The question here is at which pressure the mean nearest-neighbour distance of CoRuSi4 (R-3m) reaches 2.2775 Å, within 0.0020 Å. Calculations with PBEsol in GPAW are used to answer it. Only the settings 0, 2, 4 and 8 GPa were available for the runs.

Starting at 0 GPa, the calculation gives 2.3089 Å. It is known that pressure usually brings the atoms closer together. With the present value too high, the next run therefore uses 2 GPa, which yields 2.3008 Å. Linear estimation from the last two runs gives about 7.8 GPa. Of the available settings, 8 GPa lies nearest, and it yields 2.2787 Å. The tolerance is satisfied at this point, which concludes the search.

The table below lists all runs described above, in the order in which they were carried out.

```
pressure (GPa)  mean nearest-neighbour distance (Å)
0                                            2.3089
2                                            2.3008
8                                            2.2787
```